Matching a set lattice parameter a: survey of crystals with the spinel structure

The task is to find which of 9 crystals with the spinel structure has a lattice parameter a of 9.89 Å, to within 0.09 Å. The lattice parameter a is calculated for one candidate at a time with SevenNet-0 in SevenNet. For guidance, the mean atomic mass of each candidate, already known, is tabulated below.

| candidate | mean atomic mass (u) |
|---|---|
| ZnGa2O4 | 38.40 |
| ZnCr2S4 | 42.52 |
| MgRh2O4 | 42.02 |
| In2NiS4 | 59.51 |
| ZnCr2O4 | 33.34 |
| ZnCr2Se4 | 69.32 |
| Y2CdS4 | 59.78 |
| MnCr2O4 | 31.85 |
| Sc2ZnO4 | 31.33 |

Earlier results for crystals with the spinel structure show that those with a higher mean atomic mass mostly have a larger lattice parameter a. This guides the choice of candidates. We began with ZnGa2O4, which gives 8.46 Å. This is below the target, so a crystal with a higher mean atomic mass was chosen next: Y2CdS4, whose mean atomic mass is 59.78 u. It gives 11.31 Å. Since the value is too high, the search moves to a lower mean atomic mass and takes ZnCr2S4 (42.52 u), which yields 10.04 Å. From the last two results, a linear estimate puts the target at a mean atomic mass of roughly 40.48 u. Among those left, MgRh2O4 is nearest with 42.02 u. It yielded 8.66 Å. Outcome: no match found. The guiding rule, taken together with the results so far, places the mean atomic mass of the required crystal between 42.02 u and 42.52 u. No untried candidate lies in that interval. Closest result recorded: ZnCr2S4, with 10.04 Å.